**Locating a given elastic constant C44 among crystals that contain oxygen**

This entry documents a search among 15 crystals that contain oxygen for an elastic constant C44 of 20.52 GPa (tolerance 3.00 GPa), evaluating candidates individually with MACE-MPA-0 in MACE. Values of formation energy from earlier calculations are available for all candidates and are shown here.

```
candidate    structure  formation energy (eV/atom)
KBa3Ru2O9     P6_3/mmc                      -1.961
Ba2HfNbO6       P4/mmm                      -3.204
BeSeO4             I-4                      -1.485
CsPd2O3           R-3m                      -0.888
Zr3Hf2O10       I4/mmm                      -3.534
Zr4Zn3SnO12       Im-3                      -2.579
Ba3ZrPb2O9      P4/mmm                      -2.346
LuTaSi2O8        I-4m2                      -3.155
MgZnCuO3          P3m1                      -1.596
GaIn3Cd2O8        R-3m                      -1.642
CdSnO3             R3m                      -1.359
LaAl2BiO6       P4/mmm                      -2.807
Mg2ZnCdO4        P-4m2                      -2.047
HfRuPb2O6        Fm-3m                      -1.912
CaTiTeO2          P3m1                      -2.334
```

The choice of candidate is guided by earlier results for crystals that contain oxygen: where the formation energy is higher, the elastic constant C44 is mostly lower.

CsPd2O3 is taken first. Its elastic constant C44 comes out as 11.85 GPa.

Too low, so the search moves to a lower formation energy. CdSnO3, with -1.359 eV/atom, gives 20.04 GPa.

With this result the target of 20.52 GPa is met within the tolerance, and this crystal is therefore the answer.